### Searching over thickness of a film with (100) faces for a target mean nearest-neighbour distance in Al2Ru (Fddd)

Our question: at what thickness of a film with (100) faces does the mean nearest-neighbour distance of Al2Ru (Fddd) reach 2.492 Å, within 0.005 Å? We answer it with PBEsol calculations in the unnamed plane-wave code. Runs are possible at 3.5, 5.9, 8.2 and 10.6 Å, and at no other setting.

Run one, at 5.9 Å, gives 2.463 Å.

We are too low, and one point says nothing about the slope. Next we run at 10.6 Å, and get 2.495 Å. This is within the tolerance, and the search ends. In total we made two runs.